**Search over biaxial strain in the (0001) plane for the wanted density of states near the Fermi level of TaCrSe2S2 (P3m1)**

This part of the work searches over biaxial strain in the (0001) plane for TaCrSe2S2 (P3m1) until its density of states near the Fermi level matches 0.497 states/eV per atom to within 0.002 states/eV per atom, using LDA calculations in Quantum ESPRESSO 7.5. For the geometry, we relied on structures relaxed earlier with rev-vdW-DF2. Only -1.5, -0.75, 0, +0.75 and +1.5 % are open to us as settings for the runs.

Starting from 0 %, we get 0.516 states/eV per atom. That is too high, and one run doesn't tell us which way to go, so we tried -0.75 % next. It gives 0.496 states/eV per atom. We are now within the tolerance of the target, so no further runs are needed. In total the search took two runs. Between the runs, the value would hit exactly 0.497 states/eV per atom at roughly -0.713 %, going by interpolation.